## Screening crystals that contain selenium for a target minimum direct gap

This search targets a minimum direct gap of 0.89 eV, within 0.08 eV, among 12 crystals that contain selenium. Each candidate is calculated separately with TPSS in VASP 6.6.1. Prior relaxation of the structures used r2SCAN.

The table lists each candidate with its known mean atomic mass.

\begin{tabular}{lrr}
\hline
candidate & structure & mean atomic mass (u) \\
\hline
Zn2Cd3Se5 & R3m & 86.3 \\
Zn3SeS2 & P3m1 & 56.5 \\
Al4GeSb2Se & I-42m & 62.9 \\
SeO2 & P2\_12\_12\_1 & 37.0 \\
Cd2SeS & I2\_12\_12\_1 & 84.0 \\
HfCu2HgSeS3 & Cm & 85.2 \\
Zr4Se7S & C2 & 79.1 \\
Zn5SeS4 & Imm2 & 53.4 \\
Sn4Se7S & C2 & 88.3 \\
LaSeF & P6\_3/mmc & 79.0 \\
Si4Se7S & C2 & 58.1 \\
Cd6Te4SeS & P3 & 108.0 \\
\hline
\end{tabular}

Earlier results for crystals that contain selenium show that a higher mean atomic mass mostly goes with a smaller minimum direct gap, which guides the choice of candidates. The first candidate is Zn3SeS2, with a minimum direct gap of 1.75 eV. The value is too high. Next comes LaSeF, with a higher mean atomic mass of 79.0 u, giving 1.78 eV. The rule of thumb fails for LaSeF, whose result moved away from the target. The mean atomic mass alone does not decide the outcome. To lower the result, the search moves to a higher mean atomic mass with Cd6Te4SeS (108.0 u), which gives 0.61 eV. Too low: the next candidate needs a lower mean atomic mass. Zn2Cd3Se5, at 86.3 u, yields 0.82 eV. This crystal meets the target of 0.89 eV within the tolerance, so the search stops here.